### The ionisation energy of films that contain zinc and the search for a given value

Using PBEsol in VASP, I calculated the ionisation energy for one candidate at a time, to find which of 16 films that contain zinc reaches 7.182 eV within 0.090 eV. The table below lists the band gap of each candidate, as known from earlier calculations.

```
candidate          crystal structure                    film  band gap (eV)
ZnSnP2(110)                    I-42d                   8.0 Å          0.628
ZnGeAs2(11-20)                   R3m                   8.0 Å          0.199
BaZnF4(010)                   Cmc2_1                  14.6 Å          4.582
Zn3Se2O(10-10)                     –  10 Å, O at the surface          0.961
Zn2SO(010)                        Cm                   5.2 Å          2.180
Zn5Se4S(100)                   I-4m2                   4.0 Å          2.425
Zn2CdSe3(10-10)               P6_3mc                  10.6 Å          1.317
MgZn3Cd2S6(10-10)               P31m                   5.9 Å          2.519
Zn2CdTe2Se(11-20)               P3m1                   8.5 Å          1.598
ZnCN2(110)                     I-42d                  15.5 Å          3.059
ZnGeN2(11-20)                   P3m1                   7.9 Å          0.177
Zn2HgTe3(11-20)                 P3m1                   8.8 Å          1.262
LaZnSbO(100)                  P4/nmm                   4.2 Å          0.535
MgZn2O3(001)                    Immm                  18.0 Å          0.948
Zn3S2O(10-10)                      –  10 Å, O at the surface          1.673
ZnCl2(110)                     I-42d                   7.8 Å          3.819
```

The search was guided by a trend seen in earlier results for films that contain zinc, namely that a larger band gap mostly comes with a higher ionisation energy.

The search began with MgZn3Cd2S6(10-10), which gave 6.212 eV. As the value was too low, I moved to BaZnF4(010), whose band gap of 4.582 eV is larger. It gave 7.244 eV. This is the crystal sought. The search took two runs in total.